The question is which of 12 crystals of space group Cmcm that contain oxygen has a band gap of 2.4 eV, within 0.2 eV. I calculated the band gap one candidate at a time with PBE in GPAW. I collected the formation energy of the candidates from earlier calculations in this table:

\begin{tabular}{lr}
\hline
candidate & formation energy (eV/atom) \\
\hline
CaCuSO & -1.335 \\
MgTi2O5 & -2.982 \\
MgHfO3 & -2.981 \\
Hf3GeO8 & -2.927 \\
CaCuSeO & -1.301 \\
CaCuTeO & -1.220 \\
Al2O3 & -2.675 \\
MnSO4 & -1.368 \\
FeAsO4 & -1.105 \\
CdSn2O5 & -1.443 \\
Y2SiO5 & -3.060 \\
Y2HfO5 & -3.554 \\
\hline
\end{tabular}

In earlier results for crystals of space group Cmcm that contain oxygen, the ones with a higher formation energy mostly had a smaller band gap, which is what I used here.

1. For MgTi2O5, my first candidate, the band gap is 2.8 eV.
2. Since the value is too high, the next choice is Hf3GeO8, whose formation energy is higher at −2.927 eV/atom. The result is 2.3 eV.

That matches 2.4 eV, so this is the crystal I was after, found in two runs.